## Biaxial strain in the (100) plane required for a given mean nearest-neighbour distance of MgSiAs2 (I-42d)

Calculations with r2SCAN, carried out in VASP 6.6.1, are used to find the biaxial strain in the (100) plane that brings the mean nearest-neighbour distance of MgSiAs2 (I-42d) to 2.4033 Å, within 0.0030 Å. Of all possible settings, only -4.5, -3, -1.5 and 0 % are covered by calculations.

A first calculation at 0 % returns 2.4236 Å.

It is known that stretching a crystal usually moves its atoms apart. With the current value too high, the next run uses -3 % and yields 2.3980 Å.

With the target bracketed by -3 % and 0 %, a run at -1.5 % follows and yields 2.4106 Å.

The target of 2.4033 Å lies between the results for the neighbouring settings -3 % and -1.5 %, but neither result is within the tolerance. The closest is -3 %, with 2.3980 Å. A straight line between the two results reaches the target at about -2.4 %.